### Screening crystals that contain germanium for a target maximum zone-centre phonon frequency without LO shift

This section reports on a search among 10 crystals that contain germanium for one with a maximum zone-centre phonon frequency without LO shift of 625.86 cm⁻¹, with a tolerance of 20.00 cm⁻¹. Each candidate is calculated in turn with PET-OMat-S in UPET. Earlier calculations give the following values of the mean nearest-neighbour distance for the candidates.

```
candidate	structure	mean nearest-neighbour distance (Å)
Si6Ge3C	Cm	2.2298
Ti4Ni7Ge6	Im-3m	2.4834
MnCoRhGe	F-43m	2.5673
ZrSi3Ge3C	R3m	2.1364
Ta2ZnGe	Pmmm	2.8520
Co4SiGe3	R3	2.3500
MgGeSeS	R3m	2.6755
Mg2AuGe	F-43m	2.9087
SiGe3C	R3m	2.1824
Ti3Ge	Pm-3n	2.5972
```

Earlier results for crystals that contain germanium show that those with a larger mean nearest-neighbour distance mostly have a lower maximum zone-centre phonon frequency without LO shift, and this guides the choice of candidates.

The search started from MnCoRhGe, for which the calculated maximum zone-centre phonon frequency without LO shift is 244.53 cm⁻¹. Since the value falls short of the target, the next candidate was chosen with a smaller mean nearest-neighbour distance. This is ZrSi3Ge3C, at 2.1364 Å, and the result was 742.15 cm⁻¹. A straight line through the last two results places the target at a mean nearest-neighbour distance of about 2.2371 Å. Of the remaining candidates, Si6Ge3C comes nearest, at 2.2298 Å, and it gave 613.87 cm⁻¹. This crystal meets the requirement, and the search is accordingly closed.